From a set of 8 crystals with the rock-salt structure, a crystal with a density of 4.1 g/cm³ (tolerance 0.1 g/cm³) is sought. The calculations are carried out with PBE+SOC in VASP, for one candidate at a time.

The following table lists the candidates together with their mean atomic mass, which is already known.

```
candidate  mean atomic mass (u)
PbSe                      143.1
YAs                        81.9
SnSe                       98.8
GeSe                       75.8
MgSe                       51.6
YP                         59.9
SnTe                      123.2
GeS                        52.3
```

Among crystals with the rock-salt structure, earlier results indicate that a higher mean atomic mass mostly goes with a higher density. The choice of candidates follows this trend. The first candidate is GeSe, whose density comes out as 5.5 g/cm³. With the value too high, MgSe is chosen next for its lower mean atomic mass of 51.6 u. The calculation returns 4.1 g/cm³. The deviation from the target is within the tolerance, which identifies this crystal as the one sought.